Choosing the shear strain between [1-100] and [11-20] that gives Mg3Cd3SeS5 (P3m1) its target band gap

We seek the shear strain between [1-100] and [11-20] at which Mg3Cd3SeS5 (P3m1) has a band gap of 1.59 eV (tolerance 0.01 eV). The band gap is calculated with PBE, using GPAW 26.7.0. The runs are restricted to 0, +2.25, +4.5 and +6.75 %, and no other settings are available.

At 0 % the result is 1.63 eV.

The first run, at the outermost setting, gave a value that is too high. With that, the search can only move in one direction. Next comes +2.25 %, with a result of 1.59 eV. The result agrees with the target of 1.59 eV within the tolerance, so no further runs are needed.